Matching a wanted mean nearest-neighbour distance among crystals that contain tantalum

Goal: find which of 14 crystals that contain tantalum has a mean nearest-neighbour distance of 2.2222 Å, within 0.0300 Å. Candidates are calculated one at a time with PBE in Quantum ESPRESSO 7.5. For guidance, the table gives the mean atomic mass of every candidate, already known.

| candidate | mean atomic mass (u) |
|---|---|
| Ta2N (P6_3/mmc) | 125.30 |
| TaAsP (C2/m) | 95.62 |
| ZrTa2HgO8 (Cm) | 65.14 |
| Zr4Ti3TaSi8 (Pm) | 57.13 |
| Ta2Se5 (Cmmm) | 108.11 |
| Li2TaNbO6 (R3) | 38.37 |
| Ta5AlC6 (Pmmm) | 83.65 |
| Cs4TaBiBr12 (P-3m1) | 104.47 |
| TaSiGeC (R3m) | 73.42 |
| Ta2O5 (C2/m) | 63.13 |
| LaTaPb2O6 (R-3) | 83.03 |
| Ta3NbS10 (P4mm) | 68.31 |
| TaVN2 (Imm2) | 64.98 |
| TaCr2 (cubic Laves) | 94.98 |

Earlier results for crystals that contain tantalum show that those with a higher mean atomic mass mostly have a larger mean nearest-neighbour distance. This guides the choice. We start with TaSiGeC. Its mean nearest-neighbour distance comes out as 2.0680 Å. Too low. We move to a higher mean atomic mass and take Ta5AlC6 (83.65 u), which gives 2.2074 Å. This crystal is therefore the one looked for. Search complete after two runs.